Using UPET with PET-OMAD-S, several runs were made to find the share of Se replaced by Te at which Rb2Se (antifluorite) has a maximum zone-centre vibration frequency of 98.38 cm⁻¹, allowing a difference of 0.50 cm⁻¹. No settings other than 0, 33.3, 66.7 and 100 % can be used in the calculations.

At 33.3 %, the first calculation gives 99.16 cm⁻¹. This is too high, and one run alone does not show which way to go, so a second run is made at 66.7 %. It gives 98.03 cm⁻¹. Since this lies within the tolerance, no further runs are needed.